The goal is to find which of 11 films with (11-20) faces has an electron affinity of 3.66 eV, within 0.10 eV. The electron affinity is calculated with PBE in CP2K 2026.2, one candidate at a time.

Earlier calculations give the band gap for every candidate. We collect them in the following table.

```
candidate         crystal structure                   film  band gap (eV)
Ga5BiSb4(11-20)                 R3m                  4.4 Å          0.874
B2PN(11-20)                    P3m1                  8.7 Å          0.887
GaInTe2(11-20)                 R-3m                  8.6 Å          0.149
CdS(11-20)                NiAs type                 11.5 Å          1.394
Si2Sn(11-20)                  P-3m1        8.3 Å, H-capped          1.293
SnPbSe2(11-20)                 R-3m                  8.7 Å          0.903
KLuF4(11-20)                   R-3m                  5.9 Å          5.828
Al4GaAs4P(11-20)                R3m                  4.0 Å          1.947
MgZnO2(11-20)                  P3m1                  8.2 Å          2.101
Cd2PCl(11-20)                     –  9 Å, P at the surface          0.812
BaSrF4(11-20)                  R-3m                  8.6 Å          5.536
```

The choice of candidate follows earlier results. For films with (11-20) faces, the electron affinity mostly falls as the band gap rises.

The search begins with Cd2PCl(11-20). Its electron affinity is 4.49 eV. The value lies above the target. A crystal with a larger band gap is therefore next. This is MgZnO2(11-20), at 2.101 eV. The result is 3.65 eV. The result lies within the tolerance. This crystal is the answer, found after two runs.